# A search among crystals of space group R3 for a given minimum optical phonon frequency

The search covers 13 crystals of space group R3. The goal is a minimum optical phonon frequency of 130.8 cm⁻¹, within 5.0 cm⁻¹. Each candidate is calculated in turn with SevenNet-0 in SevenNet 0.13.0.

The bulk modulus of each candidate is known from earlier calculations. The table lists it.

```
candidate   bulk modulus (GPa)
CsTlPb2F6                28.32
TaMnMoP3                162.02
Li7HfO6                  76.53
Mg2HfGeO6               146.59
LiGaSn2O6               132.54
CsKGeH6O6                24.18
Sc2GaInSe6               61.00
ZrTiMn2O6               133.44
Mg2HfSnO6               156.39
Mg2HfSiO6               154.90
GaIn2BiSe6               48.14
ScIn3O6                 155.60
ScAl3O6                 203.19
```

For crystals of space group R3, earlier results link bulk modulus and minimum optical phonon frequency. A higher bulk modulus usually comes with a higher minimum optical phonon frequency. The next candidate is chosen on this basis.

1. The search starts with GaIn2BiSe6. The result is 26.2 cm⁻¹.
2. The result is below the target, so a crystal with a higher bulk modulus comes next. This is Mg2HfSiO6, with 154.90 GPa. Its result is 165.3 cm⁻¹.
3. A linear estimate from the last two results gives a bulk modulus of about 128.42 GPa. The nearest remaining candidate is LiGaSn2O6, with 132.54 GPa. Its result is 132.5 cm⁻¹.

This crystal is the one sought. No further candidates need checking.